For Al4GaAsP4 (R3m), the pressure is sought at which the minimum direct gap comes to 2.79 eV within 0.02 eV. The runs use HSE06+D3(BJ) in the unnamed code. The geometries used here had been relaxed with r2SCAN. Calculations are available only at the following settings: 0, 2, 4, 6 and 8 GPa.

The search begins at 0 GPa, with a result of 2.73 eV. A value that is too low at an extreme setting leaves one direction open. The search moves to 4 GPa, which gives 2.92 eV.

A linear estimate from the last two runs points to about 1.3 GPa. The closest setting available is 2 GPa, which gives 2.83 eV. The target of 2.79 eV falls between the results for 0 GPa and 2 GPa, which are neighbours among the available settings. Neither result is within the tolerance, so the search ends without a match. The nearest value, 2.83 eV, comes from 2 GPa, and linear interpolation places the target at about 1.2 GPa.

All runs, in the order performed, are collected in the table below.

| pressure (GPa) | minimum direct gap (eV) |
|---|---|
| 0 | 2.73 |
| 4 | 2.92 |
| 2 | 2.83 |